### Screening crystals that contain potassium for a target formation energy

The aim is to find, among 13 crystals that contain potassium, one with a formation energy of -2.64 eV/atom, to within 0.09 eV/atom. The formation energy is calculated with SevenNet-0 in SevenNet, one candidate at a time.

The volume per atom of each candidate, from earlier calculations, is listed below.

| candidate | structure | volume per atom (Å³) |
|---|---|---|
| K2TaNbO6 | R3m | 13.377 |
| KScNb2O6 | Amm2 | 13.447 |
| KIn2AgSe2 | P-3m1 | 27.317 |
| K2Si2Sn2O7 | P-3m1 | 16.548 |
| K2ZnS2O6 | R-3m | 14.227 |
| K2GaAuI6 | P4/mmm | 39.561 |
| K2Au2I3F3 | Fmm2 | 34.755 |
| KVCuN2 | P-4m2 | 15.249 |
| KGaF4 | I4/mcm | 15.734 |
| KNbSe3 | R3m | 28.280 |
| KSrFe4As4 | C2/m | 19.125 |
| KPbAs | P4_2/mmc | 35.292 |
| KScHf2O6 | P4/mmm | 13.540 |

For crystals that contain potassium, earlier data link a larger volume per atom to a higher formation energy in most cases, and this steers the selection.

1. Starting with KNbSe3, the calculated formation energy is -0.80 eV/atom.
2. As the value is above the target, K2TaNbO6 is chosen next for its smaller volume per atom of 13.377 Å³. It yields -2.59 eV/atom.

The search ends with this crystal, which meets the target after two runs.